Finding the biaxial strain in the (11-20) plane that sets the strain normal to the plane of Ba3SrTa2O9 (P-3m1)

Which biaxial strain in the (11-20) plane brings the strain normal to the plane of Ba3SrTa2O9 (P-3m1) to -0.521 % within 0.100 %? Runs with PET-MAD-S 1.6 in UPET 0.3.1 answer this. The search is limited to -1.6, -0.8, +0.8 and +1.6 %. Runs at other settings are not possible.

At -1.6 %, the first run gives 1.226 %. So far the result is too high. We know that a crystal that is stretched in a plane usually gets thinner across it. This points to +0.8 %, which gives -0.517 %. This lies within the tolerance of the target. The search took two runs.